## Screening crystals that contain zinc for a target elastic constant C12

The task is to find, among 10 crystals that contain zinc, a crystal with an elastic constant C12 of 50.2 GPa to within 2.0 GPa. Each candidate is calculated in turn with vdW-DF-cx in SIESTA.

Earlier calculations provide the formation energy for every candidate, as summarised below.

```
candidate   structure  formation energy (eV/atom)
Zn2NCl           P3m1                       -0.48
MgZnSe2          R-3m                       -0.90
ZnPbSeS           R3m                       -0.64
MgZnSe2          P3m1                       -0.94
Zn6Mo           Fm-3m                        0.03
MgZn4Se2S3        R3m                       -0.87
ZnGeN2            R3m                       -0.34
TiZnCu2S4       I-42m                       -0.91
CaZnTe2          R-3m                       -0.89
Zn2BrN           P3m1                       -0.38
```

For crystals that contain zinc, earlier results indicate that the elastic constant C12 is mostly higher where the formation energy is higher, and the search made use of this.

1. The first candidate is Zn6Mo, whose elastic constant C12 comes out as 94.4 GPa.
2. The result is above the target, so Zn2NCl, with a lower formation energy of -0.48 eV/atom, is calculated next and gives 73.9 GPa.
3. The value exceeds the target, so the next candidate has a lower formation energy. This is CaZnTe2, with -0.89 eV/atom, and it gives 41.4 GPa.
4. A linear estimate from the last two results places the target near a formation energy of -0.78 eV/atom, so we take MgZn4Se2S3, the closest remaining candidate at -0.87 eV/atom, which yields 50.6 GPa.

This crystal therefore meets the target of 50.2 GPa, which completes the search after four runs.